Screening of films with (110) faces with respect to work function

Among 13 films with (110) faces, the one with a work function of 4.674 eV, within 0.070 eV, was sought. The work function was calculated for one candidate at a time at the PBEsol level with VASP. Earlier calculations provide the mean nearest-neighbour distance for every candidate. These values are given below.

| candidate | crystal structure | film | mean nearest-neighbour distance (Å) |
|---|---|---|---|
| V2PtIr(110) | – | 8 Å, Pt at the surface | 2.585 |
| VNi2(110) | Immm | 10.2 Å | 2.430 |
| Al2NiPt(110) | P4/mmm | 6.3 Å | 2.498 |
| Ru2SiGe(110) | P4/mmm | 6.3 Å | 2.490 |
| CoAg(110) | P4/nmm | 7.7 Å | 2.455 |
| ScS(110) | rock salt | 5.5 Å | 2.505 |
| EuZn3(110) | Fm-3m | 7.0 Å | 2.763 |
| FeCo(110) | CsCl type | 9.9 Å | 2.385 |
| Al5CoNi4(110) | P4/mmm | 6.0 Å | 2.425 |
| MnAu4(110) | I4/m | 13.6 Å | 2.765 |
| NiPtSi(110) | half-Heusler | 9.7 Å | 2.342 |
| SiN2(110) | Pa-3 | 4.7 Å | 1.559 |
| CoNi(110) | P4/mmm | 5.1 Å | 2.398 |

Earlier results for films with (110) faces show that those with a larger mean nearest-neighbour distance mostly have a smaller work function. This trend was used to guide the choice of candidates. The first candidate was NiPtSi(110), for which a work function of 5.126 eV was obtained. The value being above the target, the next candidate was ScS(110), which has a larger mean nearest-neighbour distance (2.505 Å). It gave 2.927 eV. According to a linear estimate, the target corresponded to a mean nearest-neighbour distance of about 2.376 Å. The next candidate was FeCo(110) (2.385 Å), which gave 4.950 eV. Fitting a straight line to the last two results pointed to a mean nearest-neighbour distance of about 2.401 Å. Next was CoNi(110), with 2.398 Å, the nearest available. Result: 4.910 eV. Since the value exceeded the target, Al2NiPt(110), with a larger mean nearest-neighbour distance of 2.498 Å, was calculated next, yielding 4.798 eV. The search was ended without a match after five runs. From the results obtained and the rule used to guide the search, the wanted crystal would be expected to have a mean nearest-neighbour distance between 2.498 Å and 2.505 Å, but none of the untried candidates falls within this interval. The closest value was found for Al2NiPt(110), at 4.798 eV.